Here we search 11 crystals of space group P3m1 that contain nitrogen for an estimated Vickers hardness of 15.2 GPa, allowing 0.3 GPa either way. Every calculation is a PET-MAD-S 1.6 run in UPET, made for one candidate before moving on.

Earlier calculations have provided the bulk modulus for every candidate. These are collected in the following table.

| candidate | bulk modulus (GPa) |
|---|---|
| InAlN2 | 170 |
| Ga3As2N | 85 |
| In6SbAs3N2 | 65 |
| AlGaBN3 | 230 |
| Al3PN2 | 145 |
| Ga2InAsN2 | 112 |
| Al3GaIn2N6 | 179 |
| Ga2InN3 | 167 |
| GaIn2N3 | 150 |
| Ga3P2N | 101 |
| Al2PN | 123 |

Earlier results for crystals of space group P3m1 that contain nitrogen show that those with a higher bulk modulus mostly have a higher estimated Vickers hardness. We use this to guide the choice.

For the first candidate, Al3GaIn2N6, we obtain an estimated Vickers hardness of 13.6 GPa.

The target has not been reached, and so the next choice is AlGaBN3, with a higher bulk modulus (230 GPa). This gives 15.3 GPa.

So this is the crystal we were seeking, and no further candidates need be examined.